We require the strain along [001] under uniaxial stress that brings the isotopically pure lattice thermal conductivity at 300 K of CaO (rock salt) to 22 W/(m K) (tolerance 1 W/(m K)). Runs were made with UPET at the PET-MAD-S 1.6+D3(BJ) level. For this study, calculations are possible at -1.5, 0, +1.5 and +3 % and at no other setting.

Starting at 0 %, the value obtained is 32 W/(m K). Too high, and the direction is not yet known, so a second point was taken at -1.5 %, giving 33 W/(m K). That moved away from the target, so we went the other way, to +1.5 %, which gives 27 W/(m K). A straight line through the last two runs reaches the target at about +4.0 %. The nearest available setting is +3 %, which gives 22 W/(m K). That lies within tolerance, and no further runs are needed.